### Electron affinity among films that contain lead

We search 11 films that contain lead for an electron affinity of 4.087 eV, within 0.040 eV, calculating one candidate at a time with r2SCAN in the unnamed plane-wave code. The structures used here had been relaxed with PBE in a previous step.

Earlier calculations give the band gap for every candidate, as shown in the following table.

```
candidate          crystal structure    film  band gap (eV)
BaAu2PbO4(010)                  C2/m   3.8 Å           0.79
YTaPb2O6(010)                   Amm2   9.3 Å           2.86
CdPbTe2(10-10)                  R-3m   5.2 Å           0.90
Sn4PbTe2S3(11-20)                R3m   6.5 Å           0.59
Pb4TeSeS2(11-20)                 R3m   6.6 Å           0.87
SiGe2Pb(100)                  Pmn2_1   8.4 Å           0.28
GePb3C2(11-20)                  P3m1   4.0 Å           0.61
Pb3Se2S(001)                    Immm  13.0 Å           1.24
CdPbSeS(11-20)                   R3m  10.6 Å           1.93
Pb4SeS3(11-20)                  R-3m  10.7 Å           0.43
Sn4PbTe4Se(110)                 I4mm   9.6 Å           0.65
```

Since earlier results for films that contain lead mostly pair a larger band gap with a smaller electron affinity, the candidates are chosen accordingly.

1. We start with Sn4PbTe4Se(110), which gives 3.807 eV.
2. This lies below the target. With its smaller band gap of 0.43 eV, Pb4SeS3(11-20) is calculated next and gives 4.155 eV.
3. A straight line through the last two results puts the target at a band gap of about 0.47 eV. Of the remaining candidates, Sn4PbTe2S3(11-20) comes nearest (0.59 eV) and gives 3.885 eV.

The search produced no match. Its rule and the results obtained narrow the required band gap to between 0.43 eV and 0.59 eV, and no candidate still untested lies in that range. Of the crystals computed, Pb4SeS3(11-20) gave the closest value, 4.155 eV.